Target: a substitution energy of 5.555 eV, within 0.200 eV. The candidates are 8 point defects in crystals that contain nitrogen. We run PET-OMat-S calculations in UPET 0.3.1, one crystal after another.

For each candidate, the change in volume per atom is known from earlier calculations. The table lists these values.

\begin{tabular}{lrrr}
\hline
candidate & crystal structure & defect & change in volume (\%) \\
\hline
YScInN3 & Imm2 & Al-doped, cell of 30 atoms & -1.5 \\
Mg2SiSnN4 & I-4 & Bi-doped, cell of 32 atoms & 3.5 \\
Al3Ga3PN5 & P3m1 & Ge-doped, cell of 36 atoms & 1.1 \\
ZrSi2Ge3N8 & Imm2 & Bi-doped, cell of 28 atoms & 4.5 \\
Y2C3N6 & C2/m & Ge-doped, cell of 33 atoms & 5.2 \\
Li2PNO2 & Cmc2\_1 & Sn-doped, cell of 36 atoms & 6.1 \\
AlN & rock salt & Zn-doped, cell of 32 atoms & 2.6 \\
Ge2SiN4 & R3m & Ga-doped, cell of 28 atoms & 1.1 \\
\hline
\end{tabular}

For point defects in crystals that contain nitrogen, earlier results link change in volume per atom and substitution energy. A larger change in volume per atom usually means a higher substitution energy. The choice follows that link. Candidate 1 is Ga-doped Ge2SiN4. It gives 0.565 eV. Too low. We move to a larger change in volume per atom and try Sn-doped Li2PNO2 (6.1 %). The result is 5.527 eV. The result is close enough to the target. So this crystal is the one we wanted.